The mean nearest-neighbour distance of 12 crystals that contain antimony is calculated one candidate at a time, with PBEsol in Quantum ESPRESSO, until one reaches 3.28 Å within 0.04 Å.

The following table gives the known mean atomic mass of each candidate.

| candidate | mean atomic mass (u) |
|---|---|
| YSb (rock salt) | 105.33 |
| SbAsTe2Se (C2) | 106.17 |
| Li3SbTe4 (Pm-3m) | 81.62 |
| NiSb (zinc blende) | 90.23 |
| Ga2InSbN2 (P3m1) | 67.34 |
| V3Sb7 (Im-3m) | 100.51 |
| HfVAl2Sb2 (F222) | 87.82 |
| YNiSb (half-Heusler) | 89.79 |
| La2Sb (I4/mmm) | 133.19 |
| AlB3Sb2N2 (R3m) | 41.37 |
| NaSbO3 (R-3) | 38.55 |
| Mn2Sb (P4/nmm) | 77.21 |

The choice is guided by earlier results for crystals that contain antimony: a higher mean atomic mass usually comes with a larger mean nearest-neighbour distance.

1. Starting with NiSb gives a mean nearest-neighbour distance of 2.44 Å.
2. The result lies below the target, so La2Sb is tried next, as its mean atomic mass is higher (133.19 u). It gives 3.28 Å.

This meets the target within the tolerance, so the search ends here with this crystal.